## Matching a target maximum zone-centre phonon frequency without LO shift within a set of crystals that contain zirconium

Among 11 crystals that contain zirconium, we look for one with a maximum zone-centre phonon frequency without LO shift of 218.5 cm⁻¹ within 20.0 cm⁻¹, calculating the maximum zone-centre phonon frequency without LO shift with PBEsol in VASP for one candidate at a time.

For each candidate, the bulk modulus is already known from earlier calculations:

<table>
<tr><th>candidate</th><th>bulk modulus (GPa)</th></tr>
<tr><td>Zr4AuP (P4/mcc)</td><td>139.8</td></tr>
<tr><td>Zr2N2O (I4/mmm)</td><td>157.1</td></tr>
<tr><td>ZrMoN2 (P4/mmm)</td><td>306.2</td></tr>
<tr><td>ZrHgS3 (R-3c)</td><td>87.8</td></tr>
<tr><td>ZrNiSn (half-Heusler)</td><td>134.8</td></tr>
<tr><td>ZrTaN2 (P-3m1)</td><td>289.7</td></tr>
<tr><td>Zr2GaC (P6_3/mmc)</td><td>137.6</td></tr>
<tr><td>ZrTaSi2 (P4/mmm)</td><td>144.3</td></tr>
<tr><td>ZrPdSi (P-62m)</td><td>174.6</td></tr>
<tr><td>ZrO2 (Pca2_1)</td><td>209.5</td></tr>
<tr><td>ZrSi2GeO8 (C2/m)</td><td>253.3</td></tr>
</table>

Earlier results for crystals that contain zirconium show that those with a higher bulk modulus mostly have a higher maximum zone-centre phonon frequency without LO shift. This guides the choice of candidates.

The first candidate is ZrTaN2, and its maximum zone-centre phonon frequency without LO shift comes out as 514.3 cm⁻¹. Since the result is too high, the next candidate has a lower bulk modulus. We choose ZrPdSi (174.6 GPa) and obtain 363.8 cm⁻¹. This is too high, so we turn to a crystal with a lower bulk modulus: ZrNiSn, with 134.8 GPa, which gives 231.0 cm⁻¹. This crystal meets the target of 218.5 cm⁻¹, and the search stops.